This search looks for the biaxial strain in the (001) plane that brings the strain normal to the plane of VC (rock salt) to -0.86 % within 0.08 %. All runs use rev-vdW-DF2 in CP2K. Only the settings -2, -1, +1 and +2 % were available for the runs.

The first run, at -1 %, gives 0.42 %. With the value too high, the choice of the next setting follows from the fact that a crystal that is stretched in a plane usually gets thinner across it. It is +2 %, with a result of -0.82 %. This is within the tolerance, and the search ends after two runs.